The aim is to find the biaxial strain in the (0001) plane at which LaYAl2O6 (R32) has a strain normal to the plane of 0.57 % (tolerance 0.10 %). Calculations were run with PET-OMat-S in UPET. The available settings are limited to -2.4, -1.2, +1.2 and +2.4 %.

Starting at +2.4 %, the value obtained is -1.09 %.
It is known that a crystal that is stretched in a plane usually gets thinner across it. As the value at this point was too low, -1.2 % was chosen next and returned 0.60 %.
This meets the target within the tolerance, and the search finished after two runs.
For exactly 0.57 %, interpolation between runs gives a setting of about -1.14 %.